We are looking for an entropy at 298 K of 17 J/(K·mol of atoms), within 1 J/(K·mol of atoms), among 11 crystals of space group Cm that contain phosphorus. The entropy at 298 K is calculated for one crystal at a time, with PET-OMAD-S in UPET.

Each candidate's mean atomic mass is known in advance and listed here.

| candidate | mean atomic mass (u) |
|---|---|
| Al3SbAsP | 51.43 |
| B4P3N | 18.77 |
| Ga3SbAsP | 72.80 |
| Al2GaAs2P | 50.75 |
| B4PN3 | 14.53 |
| NbAsP | 66.27 |
| Al2GaSb2P | 66.36 |
| Al2GaPN2 | 30.45 |
| B2PN | 16.65 |
| In3SbAsP | 95.35 |
| B3SbAsP | 43.35 |

Earlier results for crystals of space group Cm that contain phosphorus show that those with a higher mean atomic mass mostly have a higher entropy at 298 K. We use this to guide the choice.

First up is Ga3SbAsP, with a result of 33 J/(K·mol of atoms).

That's above the target. Next is Al2GaPN2, whose mean atomic mass is lower at 30.45 u, and it gives 17 J/(K·mol of atoms).

That matches the target of 17 J/(K·mol of atoms), so the search ends with this crystal.